## Finding the biaxial strain in the (0001) plane at which KNbO3 (R3m) reaches a target basal-plane lattice thermal conductivity at 300 K

For KNbO3 (R3m), the biaxial strain in the (0001) plane is sought at which the basal-plane lattice thermal conductivity at 300 K comes to 8.5 W/(m K), with a tolerance of 0.1 W/(m K). Each run is a PBEsol calculation in VASP. Calculations are available only at -2.25, -1.5, -0.75 and 0 %.

The initial run is made at 0 % and gives 8.1 W/(m K). A value that is too low at the extreme setting of the range leaves only one direction open. The search continued with -0.75 % and obtained 8.5 W/(m K). This meets the target 8.5 W/(m K) within the tolerance, and no further run is needed.